# Finding the strain along [001] under uniaxial stress that gives ScRu (CsCl type) a chosen Fermi velocity

The question now is at which strain along [001] under uniaxial stress the Fermi velocity of ScRu (CsCl type) reaches 4.984 ×10⁵ m/s, to within 0.005 ×10⁵ m/s. I answer it with PBE calculations in Quantum ESPRESSO. The runs I have available cover -3.6, -2.4, -1.2 and 0 % and nothing in between.

To start, I take -1.2 % and get 5.004 ×10⁵ m/s.

The value is too high. With only one run I cannot yet tell in which direction to move, so I make a second run at -3.6 %, which gives 5.091 ×10⁵ m/s.

The direction was wrong, so I turn round and go to 0 %. This gives 4.987 ×10⁵ m/s.

The result lies within the tolerance of the target, so I am done after three runs.